I wanted to know at which shear strain between [110] and [001] the mean nearest-neighbour distance of CoSi2 (fluorite) reaches 2.281 Å, within 0.002 Å. I answered this with calculations using HSE06 in the unnamed code. Only the settings 0, +2.25, +4.5 and +6.75 % are open to calculation here.

I started at 0 %, which gives 2.294 Å. At the extreme setting used first, the result was too high. I therefore turned to the remaining side and ran +2.25 %, which gives 2.284 Å. Not yet far enough, though in the right direction. At +4.5 % the result is 2.276 Å. Neither +2.25 % nor +4.5 % gives a result within the tolerance, although 2.281 Å lies between the two, and no setting lies between them. I report +2.25 % as the closest, at 2.284 Å. A straight line through both results meets 2.281 Å at about +3.1 %.